To find the pressure that brings the volume per atom of Na5LiSe6 (P-62m) to 23.21 Å³ (tolerance 0.20 Å³), we ran a series of PBEsol calculations in GPAW 26.7.0. Only the settings 0, 1.5, 3, 4.5 and 6 GPa are accessible in the present set of runs.

The first run, at 0 GPa, gives 24.31 Å³. At this stage the result was too high. It is known that pressure lowers the volume per atom, so 3 GPa was chosen next, giving 22.13 Å³. At 1.5 GPa, the setting closest to the linear estimate of 1.5 GPa, the result is 23.08 Å³. This lies within the tolerance, and the search for 23.21 Å³ ended after three runs.

For completeness, the table below gives every run described above in chronological order.

| pressure (GPa) | volume per atom (Å³) |
|---|---|
| 0 | 24.31 |
| 3 | 22.13 |
| 1.5 | 23.08 |